For AlGa3O6 (R3), the biaxial strain in the (10-10) plane is varied until the band gap comes within 0.020 eV of 5.228 eV. All runs use HSE06@PBE in GPAW 26.7.0. Before these calculations, each structure had been relaxed with PBEsol. The choice of setting is limited to -1.6, -0.8, 0, +0.8 and +1.6 %.

First run: 5.068 eV at 0 %. This falls short of the target. To learn which way the value moves, the next run is at +1.6 %. The result is 4.803 eV. A straight line through the last two runs reaches the target at about -0.97 %. The nearest available setting is -0.8 %. It gives 5.158 eV. By a straight line through the last two results, the target lies at about -1.27 %. -1.6 % is the nearest setting that can be used. It gives 5.239 eV. The result meets the target within the tolerance. No further runs are needed.